The search for a given density among crystals that contain arsenic

Among 10 crystals that contain arsenic, one with a density of 3.582 g/cm³ within 0.070 g/cm³ is sought. Candidates are calculated one after the other with MACE-MPA-0 using MACE. Each candidate is listed below together with its mean atomic mass, which is already known.

| candidate | structure | mean atomic mass (u) |
|---|---|---|
| LiMgAs | half-Heusler | 35 |
| GaIn2SbAs2 | I-4m2 | 95 |
| Al2Ga3AsP4 | Cm | 46 |
| In8AsP7 | R3 | 76 |
| Ge3As4 | P31c | 74 |
| In2AsP | Cm | 84 |
| AlGa2AsP2 | P3m1 | 51 |
| AlGaIn2As4 | R3m | 78 |
| Al2Ga5InAs8 | Cm | 70 |
| PbAs2O6 | P-31m | 50 |

Among crystals that contain arsenic, a higher mean atomic mass has generally been found to accompany a higher density in earlier results. The selection of candidates is guided accordingly. For In8AsP7, the first crystal considered, the density comes out as 5.063 g/cm³. This value is too high, so a crystal with a lower mean atomic mass is considered next: Al2Ga3AsP4, whose mean atomic mass is 46 u. It gives 3.593 g/cm³. The target is met by Al2Ga3AsP4, at 3.593 g/cm³, after two runs in total.